Out of 9 crystals that contain silicon we seek one whose minimum direct gap is 0.8 eV to within 0.1 eV, computing the minimum direct gap for one candidate at a time with r2SCAN in the unnamed code. The geometries come from a prior relaxation with LDA, a method other than the one used for the properties.

The following table lists the candidates with their mean atomic mass, which is known beforehand.

```
candidate,structure,mean atomic mass (u)
In2CdSiO6,I4/m,47
HfSi2GeSn2N8,Pm,47
Si5GeN8,I-4,23
MgIn2SiO6,I4/m,38
ZnIn2SiO6,I4/m,42
ZrSiGe2O8,C2/m,33
Si3Ge3N8,Imm2,30
MgSiO3,R-3,20
SiGe3,R3m,61
```

Earlier results for crystals that contain silicon show that those with a higher mean atomic mass mostly have a smaller minimum direct gap. This guides the choice of the next candidate.

HfSi2GeSn2N8 is calculated first, and its minimum direct gap is 2.1 eV. Because the last result exceeds the target, SiGe3 is taken next for its higher mean atomic mass of 61 u. Its result is 0.8 eV. The deviation is within the tolerance. The crystal sought has therefore been found after two runs.